Searching sheets that contain sulfur for a given minimum direct gap

Among 10 sheets that contain sulfur, which one has a minimum direct gap of 1.45 eV, within 0.03 eV? I find out with optB88-vdW calculations in CP2K, one crystal at a time. Here is the mean nearest-neighbour distance of each candidate, as known from previous calculations.

```
candidate                form  mean nearest-neighbour distance (Å)
WMoS4            single layer                                 2.42
Hf2SnS6              2 layers                                 2.54
CdSnAs2S6        single layer                                 2.33
HfS2                 3 layers                                 2.54
CdSnBi2S6        single layer                                 2.59
W2Se3S           single layer                                 2.49
SrBiS2F          single layer                                 2.58
MoTeS            single layer                                 2.55
InS        parallel, S over S                                 2.56
Bi5SbS9          single layer                                 2.78
```

To pick candidates, I rely on what earlier results show for sheets that contain sulfur: those with a larger mean nearest-neighbour distance mostly have a smaller minimum direct gap.

1. Starting with InS, I find 1.29 eV.
2. The result is below the target. I therefore choose W2Se3S, with a smaller mean nearest-neighbour distance of 2.49 Å, and get 1.57 eV.
3. I need a lower value, so I go to a crystal with a larger mean nearest-neighbour distance. For Hf2SnS6, with 2.54 Å, I get 1.45 eV.

So this crystal is the one I wanted, and I stop here.